The biaxial strain in the (001) plane required for a chosen maximum zone-centre phonon frequency without LO shift in InP (zinc blende)

In this exercise, the biaxial strain in the (001) plane is varied until the maximum zone-centre phonon frequency without LO shift of InP (zinc blende) equals 336.73 cm⁻¹ within 1.00 cm⁻¹. The values are calculated with GFN1-xTB using tblite. Only the settings -1.2, 0, +1.2 and +2.4 % may be used for runs. Intermediate values are not accessible.

We begin at 0 %, which yields 332.73 cm⁻¹. This is too low. With a single run the direction is not yet known, so a second run is made at -1.2 %. It gives 339.52 cm⁻¹. The search ends without a suitable setting. The results for -1.2 % and 0 %, which are adjacent settings, lie on either side of 336.73 cm⁻¹, yet neither is within the tolerance. Of the two, -1.2 % comes closest, giving 339.52 cm⁻¹. Interpolating linearly between them, one would reach the target at about -0.7 %.